Finding the pressure that gives SiC (R3m) a chosen lattice parameter c

At what pressure does the lattice parameter c of SiC (R3m) reach 35.307 Å, within 0.030 Å? We answer this with calculations using PBEsol in the unnamed code. Only the following settings are available for runs: 0, 3, 6 and 9 GPa.

The first run, at 0 GPa, gives 35.524 Å. The value so far is too high. Since pressure usually shortens the lattice parameters, the next setting should be 3 GPa. The run at 3 GPa gives 35.306 Å. We have reached the target of 35.307 Å within the tolerance, which ends the search.